Which of 9 crystals of space group P4_2/mnm has an elastic constant C11 of 318 GPa, to within 7 GPa? I answer it with PET-MAD-S 1.6 in UPET 0.3.1, one candidate after another. The volume per atom of each candidate is known from earlier calculations and appears in the table below.

```
candidate  volume per atom (Å³)
GeO2                        9.3
TiO2                       10.4
Zn2C                       12.4
SiO2                        7.8
ZrO2                       12.9
HfO2                       12.5
CdO                        16.9
ZnO                        12.3
MgO                        12.4
```

Earlier results for crystals of space group P4_2/mnm show that those with a larger volume per atom mostly have a lower elastic constant C11, and I use that to guide the choice. I start with Zn2C, which gives 170 GPa. The result falls short, so a crystal with a smaller volume per atom comes next. For GeO2 (9.3 Å³) I get 318 GPa. This lies within the tolerance, so the search ends with this crystal after two runs.